I wanted to find the pressure at which CuRuWMo (Pmm2) had a change in volume per atom of -2.56 %, to within 0.10 %, and ran PBEsol calculations in VASP 6.6.1 to find it. The set of settings open to calculation was 2.5, 5, 7.5 and 10 GPa, and nothing else.

At 10 GPa, the first result was -3.27 %. The result from the first run, made at an end setting, was too low. Because no setting existed past that end, the search could only continue in one direction, and 5 GPa gave -1.71 %. From a linear estimate based on the last two runs, the target lay at about 7.7 GPa. I used 7.5 GPa, the nearest setting available, and got -2.51 %. The result was within the tolerance, which ended the search after three runs.